This entry records a search over biaxial strain in the (010) plane for TiAlCoMo (Pmmm). The target is an in-plane stress of -4.42 GPa, within 0.80 GPa, and each run is a PBE calculation in CP2K 2026.2. The available runs cover -3, -1.5, +1.5 and +3 % and nothing in between.

I start at +3 % and get 7.30 GPa. With the value too high, I used what is known from physics: more stretching needs more tensile stress. That pointed me to +1.5 %, and the run gave 3.98 GPa. The linear estimate from the last two points is -2.3 %. I take -3 % as the nearest available setting. It gives -9.60 GPa. A straight line through the last two runs reaches the target at about -1.3 %. The nearest setting available is -1.5 %, which gives -4.55 GPa. This result meets the target within the tolerance, and four runs were enough.